At which biaxial strain in the (001) plane does the volume per atom of Al5GaAs2P4 (Cm) reach 20.941 Å³, within 0.050 Å³? Calculations with r2SCAN in VASP answer this. The available settings are -2, -1, 0, +1 and +2 %. No others can be used.

The first run, at 0 %, gives 21.220 Å³.

A value that is too high calls for a change of setting. Since stretching a crystal usually gives it more volume, the change went toward -1 %. This gave 20.958 Å³. This is within the tolerance, and the search ends.